# Setting the pressure to obtain a given lattice parameter a for Mg2Ge (antifluorite)

We ask at which pressure the lattice parameter a of Mg2Ge (antifluorite) reaches 6.336 Å within 0.003 Å, and answer this with r2SCAN calculations in GPAW. We compute this quantity only at 0, 0.5, 1 and 1.5 GPa.

The search begins at 0 GPa, which yields 6.374 Å. So far the value is too high. The known trend that pressure usually shortens the lattice parameters points toward 0.5 GPa, and the run there produces 6.355 Å.

The straight line through the two most recent points crosses the target at roughly 1.00 GPa. Running at 1 GPa, as close as the settings allow, gives 6.337 Å. This run satisfies the tolerance and completes the search.